### Searching among crystals that contain tantalum for a given density

Calculations with PBE, carried out in VASP 6.6.1 for one candidate after another, are used to find which of 13 crystals that contain tantalum has a density of 9.0 g/cm³ within 0.2 g/cm³.

The following table gives the mean atomic mass, known already, for all candidates.

| candidate | structure | mean atomic mass (u) |
|---|---|---|
| ScTaS2 | P-6m2 | 73 |
| TaAl2Ru | I4/mmm | 84 |
| Ta4Al3Co8Ag | I4/mmm | 87 |
| ZrTa2GeO8 | P-4m2 | 54 |
| TaNbH2O6 | C2/c | 37 |
| TaNb2N3 | I4/mmm | 68 |
| Ta2Si3Ge3C2 | Imm2 | 69 |
| TaSi2SbO8 | I-4m2 | 41 |
| TaBi2SbO8 | Cmmm | 71 |
| ScTaS2 | P-3m1 | 73 |
| LiTaN2 | R-3m | 54 |
| TiTa4WC6 | P3m1 | 86 |
| TaAsP | Pmmn | 96 |

Within crystals that contain tantalum, earlier results show the density mostly rising as the mean atomic mass does, so that a higher mean atomic mass points to a higher density. This guides the selection.

The search starts with Ta2Si3Ge3C2. Its density is 7.0 g/cm³. Since the value falls short of the target, the search moves to TaAl2Ru, whose mean atomic mass of 84 u is higher. Its result is 9.0 g/cm³. That matches the target of 9.0 g/cm³ within the tolerance, so this is the crystal that was looked for.